The band gap of GeSb2Te3Se (single layer) is to be brought to 0.16 eV, within 0.02 eV, by choosing the biaxial strain in its plane. revPBE calculations in PySCF are used. Before the calculations, all structures were relaxed with PBEsol. Runs can be made at -1.5, 0, +1.5 and +3 % only.

At 0 %, the first result is 0.33 eV. The result is too high. A second run at +3 % shows the direction. It gives 0.00 eV. A straight line through the last two runs reaches the target at about +1.5 %. The nearest available setting is +1.5 %. It gives 0.16 eV. The result lies within the tolerance. No further runs were needed.